Using PBEsol in Quantum ESPRESSO, the lattice parameter a of SrO (CsCl type) is calculated at several values of the pressure until it comes to 2.999 Å, within 0.007 Å. Only the following settings can be run: 0, 5, 10, 15 and 20 GPa.

A first calculation at 5 GPa gives 3.034 Å. The value so far is too high. Since pressure usually shortens the lattice parameters, the next setting should lie on the side that corrects this, so the next run uses 15 GPa. It gives 2.964 Å. From the last two results, a straight line meets the target at roughly 10.0 GPa. The run at 10 GPa, the closest available, gives 2.996 Å. That is close enough to the target 2.999 Å, and the search ends after three runs.